# Band gap across crystals that contain oxygen and the search for a target value

Using PBE0 in VASP, the band gap of 14 crystals that contain oxygen is calculated one at a time until one comes to 6.192 eV, within 0.100 eV. The crystal structures were relaxed beforehand with a different method, PBEsol.

We already know the mean atomic mass of all the candidates. They are listed here:

```
candidate  structure  mean atomic mass (u)
LaAlO3          R-3c                    43
Sr2ZrTiO6     P4/mcc                    41
LaScO3      P6_3/mmc                    46
HfSiGeO6          P2                    42
SiO2              C2                    20
NbGe2SbO6       Amm2                    46
YScO3           P3m1                    36
WMoO6         P4/mmm                    47
Mg4SiGeO8      F-43m                    23
LuScO3           R3m                    54
HfTiPb2O6       Amm2                    74
LuSc2TaO7     C222_1                    51
HfSnPb2O6     P4/mmm                    81
Si3GeO8         Pmmm                    24
```

In earlier results for crystals that contain oxygen, the ones with a higher mean atomic mass were mostly the ones whose band gap was smaller, and that guided the order of the search. I started with Mg4SiGeO8, which gave 6.598 eV. Too high, so the search moved to a higher mean atomic mass. The next candidate, Si3GeO8 with 24 u, gave 6.794 eV. The result for Si3GeO8 did not follow the rule of thumb and moved away from the target. The mean atomic mass is clearly not the only thing that matters, so I kept going. Since the result is above the target, I moved to a higher mean atomic mass and took YScO3 (36 u), which gave 6.128 eV. With 6.128 eV, YScO3 meets the target of 6.192 eV. In all, this took three runs.